Finding the strain along [0001] under uniaxial stress that gives Ba3N (P6_3/mcm) the wanted uniaxial stress

We look for the strain along [0001] under uniaxial stress at which Ba3N (P6_3/mcm) has a uniaxial stress of −0.22 GPa, within 0.05 GPa, and run PBE calculations in Quantum ESPRESSO 7.5 to find it. The workflow accepts only -1, -0.5, +0.5 and +1 % as settings, so the answer has to come from this list.

The first run, at +0.5 %, gives 0.25 GPa. The current value is too high. Physics tells us that more stretching needs more tensile stress. On that basis we pick −0.5 % next and get −0.24 GPa. This meets the target of −0.22 GPa: −0.5 % gives −0.24 GPa, after two runs in all. An interpolation between the runs gives about −0.459 % for exactly −0.22 GPa.